The goal here is to find the pressure at which ReSnSeS3 (P3m1) has a lattice parameter a of 3.614 Å, within 0.001 Å. We answer this with rVV10, using VASP. You may choose only among 0, 0.5, 1 and 1.5 GPa, since no other settings can be run.

The first run, at 1.5 GPa, gives 3.608 Å. At this point the value is too low. It is known that pressure usually shortens the lattice parameters, so the search moves to 1 GPa. The result there is 3.614 Å. This meets the tolerance, and the search finishes.